This section looks for the biaxial strain in the (110) plane at which FeCo (CsCl type) has a mean nearest-neighbour distance of 2.424 Å. A deviation of 0.001 Å is allowed. The calculations use PBEsol in GPAW 26.7.0. Results can be computed for 0, +1.5, +3 and +4.5 %, but not for any other setting.

The search begins at 0 %. Here the result is 2.434 Å. A value above the target at the end of the range leaves only one direction open. The run with +1.5 % comes next and gives 2.430 Å. The last change helped, but the target is still not met. The next setting, +3 %, goes further in the same direction. It gives 2.424 Å. This value is close enough to 2.424 Å. No further runs are needed.